### Search over share of Ge replaced by Si for the target lattice parameter a of GeC (rock salt)

For GeC (rock salt), the share of Ge replaced by Si is varied until the lattice parameter a equals 4.3045 Å within 0.0200 Å. Each run is a PBE calculation in VASP 6.6.1. Only the settings 0, 25, 50, 75 and 100 % can be run.

The search starts at 75 %, which gives 4.1485 Å. The result is below the target. A second run at 50 % is needed to see which way to go, and it gives 4.2372 Å. Drawing a straight line through the last two points puts the target near 31 %. The run at 25 %, the closest available setting, gives 4.3066 Å. The target of 4.3045 Å is met within tolerance, and the search stops here.